The task was to set the biaxial strain in the (100) plane so that VWGe4 (C2/m) had a mean nearest-neighbour distance of 2.623 Å, within 0.002 Å. Calculations with PBEsol in GPAW answered it. We could run the calculations at -2.4, -1.6, -0.8 and 0 % and at no other settings.

The first run was at 0 %. It gave 2.654 Å.
Stretching a crystal usually moves its atoms apart. The value so far was too high, so this fixed the side to search. We ran -0.8 % and obtained 2.639 Å.
Fitting a straight line to the last two points gave about -1.65 %. At -1.6 %, the nearest available setting, the value was 2.624 Å.
This lay within the tolerance of the target, so we stopped.